# Locating the biaxial strain in the (001) plane at which CsPbBr3 (cubic perovskite) attains a given density

We sought the biaxial strain in the (001) plane at which the density of CsPbBr3 (cubic perovskite) reaches 5.034 g/cm³ to within 0.010 g/cm³, using LDA calculations in VASP. Runs are available at -0.75, 0, +0.75 and +1.5 % and at no other settings.

An initial calculation at +1.5 % returned 4.840 g/cm³. The value obtained so far was too low. Since stretching a crystal usually lowers its density, the next run used +0.75 %, which gave 4.904 g/cm³. A linear estimate based on the last two runs places the target near -0.77 %. We therefore calculated at -0.75 %, the closest available setting, and obtained 5.036 g/cm³. The result is within the tolerance, and no further runs were needed. In total the search took three runs.